# Finding a crystal with a chosen minimum direct gap among crystals that contain germanium

The question is which of 11 crystals that contain germanium has a minimum direct gap of 3.508 eV, to within 0.100 eV. To answer it, we calculate the minimum direct gap candidate by candidate, using HSE06@PBE in GPAW. Before these calculations, the crystal structures had been relaxed with a different method, PBE.

For every candidate, the mean atomic mass is known in advance:

| candidate | structure | mean atomic mass (u) |
|---|---|---|
| Si2Ge | Imm2 | 42.93 |
| SiGe3O8 | P3m1 | 31.16 |
| Hf2SiGeO8 | Cmm2 | 48.81 |
| SiGe5 | Imm2 | 65.21 |
| HfGeO4 | Pmn2_1 | 52.52 |
| GeSnO4 | Cc | 42.56 |
| SiGe2SnO8 | P-1 | 35.00 |
| Hf2GeN4 | P2_1/m | 69.38 |
| Si2GeN4 | R3m | 26.40 |
| GeSiC2 | P6_3mc | 31.18 |
| Y2SiGeO7 | Pm | 35.50 |

For crystals that contain germanium, a higher mean atomic mass mostly goes with a smaller minimum direct gap, as earlier results show. That helps us decide which candidate to try. We begin with Y2SiGeO7, and the result is 5.992 eV. Since the result is too high, the next candidate should have a higher mean atomic mass. We take HfGeO4 (52.52 u) and get 3.546 eV. This crystal meets the target of 3.508 eV, so no more candidates need to be checked. In total the search took two runs.